Exercise: at which pressure does the band gap of InN (wurtzite) reach 0.72 eV, within 0.01 eV? Calculations with HSEsol in VASP answer this. The geometries come from an earlier relaxation with another method, PBEsol. Only the settings 0, 1.5, 3 and 4.5 GPa can be used for runs.

A first run at 0 GPa yields 0.68 eV. Too low already at the end setting: this leaves only the settings on one side. Trying 3 GPa next gives 0.76 eV. A linear estimate gives about 1.5 GPa. The nearest setting that can be run is 1.5 GPa. It gives 0.72 eV. This matches 0.72 eV within the tolerance, which ends the search.